**Locating a crystal with a specified lattice parameter a among crystals of space group P4mm that contain nitrogen**

To find a crystal among 8 crystals of space group P4mm that contain nitrogen with a lattice parameter a of 3.04 Å, within 0.01 Å, the candidates were calculated one by one with HSE06, using the unnamed plane-wave code.

Each candidate's mean atomic mass was available in advance and is shown in the table below.

| candidate | mean atomic mass (u) |
|---|---|
| TiNbCN | 41.7 |
| TiVCN | 31.2 |
| Ti2Nb2CN3 | 41.9 |
| TiMoCN | 42.5 |
| HfTiCN | 63.1 |
| Hf2Nb2CN3 | 74.6 |
| Nb2V2CN3 | 42.7 |
| Zr2Nb2CN3 | 52.8 |

In selecting candidates, I relied on the trend found earlier for crystals of space group P4mm that contain nitrogen: those with a higher mean atomic mass mostly showed a larger lattice parameter a.

The first candidate was TiVCN, whose lattice parameter a came out as 2.96 Å.

This was too low, so a crystal with a higher mean atomic mass was tried next: Nb2V2CN3, with a mean atomic mass of 42.7 u. It gave 3.03 Å.

The search therefore ended with this crystal, which came within the tolerance of the target.